This report tracks a search for the biaxial strain in the (0001) plane that brings the mean nearest-neighbour distance of W3MoTe4Se4 (P3m1) to 2.619 Å within 0.001 Å, using rev-vdW-DF2 in Quantum ESPRESSO. At present, runs can be done only at -3, -2, -1 and 0 %.

The first run, at 0 %, gives 2.625 Å.

It is known that stretching a crystal usually moves its atoms apart. With the value too high, the next setting is -1 %, and it gives 2.619 Å.

The result meets the target of 2.619 Å within tolerance, and the search is complete.